This part looks for the biaxial strain in the (0001) plane that gives Si5Ge3Sn3C5 (R3m) a mean nearest-neighbour distance of 2.09 Å, within 0.01 Å. All runs use PBE in VASP. The workflow supports runs at 0, +1.5, +3 and +4.5 % and at no other settings.

Our first run is at +3 % and gives 2.12 Å. The value so far is too high. Since stretching a crystal usually moves its atoms apart, the next setting to try is 0 %, which gave 2.09 Å. This meets the target of 2.09 Å within the tolerance, so no further runs are needed.